Selecting a crystal by substitution energy among gallium-doped crystals

Which of 16 gallium-doped crystals has a substitution energy of 0.63 eV, within 0.08 eV? The substitution energy is calculated with r2SCAN in VASP, one candidate at a time. Values of the change in volume per atom from earlier calculations are collected below for all candidates.

```
candidate  crystal structure                      defect  change in volume (%)
Hf2Ge                 I4/mcm  Ga-doped, cell of 24 atoms                 0.271
Al4CuIr                 I422  Ga-doped, cell of 24 atoms                 0.133
Si2PbC3                 P3m1  Ga-doped, cell of 36 atoms                 0.902
LiInTe2                I-42d  Ga-doped, cell of 32 atoms                −1.293
Mo3Si                  Pm-3n  Ga-doped, cell of 32 atoms                 0.389
Ba2SnO4                 Pbam  Ga-doped, cell of 28 atoms                 6.513
Si4GeC3                 Pmm2  Ga-doped, cell of 32 atoms                 0.314
AlIn2Sb3               I-4m2  Ga-doped, cell of 30 atoms                −0.070
InF3                    R-3c  Ga-doped, cell of 32 atoms                −3.415
WSiC2                 P6_3mc  Ga-doped, cell of 32 atoms                 1.367
Si3N4                 P6_3/m  Ga-doped, cell of 28 atoms                 2.341
HgPt3             Cu3Au type  Ga-doped, cell of 32 atoms                −1.049
Si5Ge7                  P3m1  Ga-doped, cell of 36 atoms                 0.322
Zn5Te4S                  R3m  Ga-doped, cell of 40 atoms                 0.774
RuSi                   P2_13  Ga-doped, cell of 32 atoms                 0.474
MgCu4Sn                F-43m  Ga-doped, cell of 24 atoms                −0.195
```

For gallium-doped crystals, earlier results indicate that the substitution energy is mostly higher where the change in volume per atom is larger, which informs the choice of candidate.

1. Ga-doped Si2PbC3 is the first candidate. Its substitution energy is 1.10 eV.
2. Too high. Next comes Ga-doped Al4CuIr, whose change in volume per atom is smaller at 0.133 %, and it gives 0.38 eV.
3. Using a straight line through the last two results, the target change in volume per atom is about 0.400 %. Among the remaining candidates Ga-doped Mo3Si is closest, at 0.389 %, and yields 0.46 eV.
4. Since the result is too low, Ga-doped Zn5Te4S is chosen for its larger change in volume per atom (0.774 %). It gives 0.98 eV.
5. Since the result is too high, Ga-doped RuSi is chosen for its smaller change in volume per atom (0.474 %). It gives 0.69 eV.

The search is complete, since this crystal's result is within the tolerance.